The question for Ba (diamond) is this: at which volume per atom does its pressure come to 0.0 GPa, within 0.1 GPa? Calculations with PBEsol in the unnamed plane-wave code will tell us. In answering this, we are restricted to the settings at which a run can be made, namely 48.86, 50.846, 52.932 and 54.968 Å³.

The search opens with a run at 54.968 Å³, which gives -0.8 GPa.

To correct a value that is too low, we use the fact that a smaller volume means a higher pressure. It points to 52.932 Å³ as the next setting, for which we find -0.5 GPa.

If we draw a straight line through the last two results, it meets the target at roughly 49.5 Å³. We therefore run at 48.86 Å³, the closest setting available, and obtain 0.7 GPa.

A straight line through the last two runs reaches the target at about 51.2 Å³. The nearest available setting is 50.846 Å³, which gives 0.0 GPa.

This meets the target of 0.0 GPa within the tolerance, which brings the search to an end.

The following table brings together the runs from the preceding discussion, arranged in the order in which they were done.

\begin{tabular}{lr}
\hline
volume per atom (Å³) & pressure (GPa) \\
\hline
54.968 & -0.8 \\
52.932 & -0.5 \\
48.86 & 0.7 \\
50.846 & 0.0 \\
\hline
\end{tabular}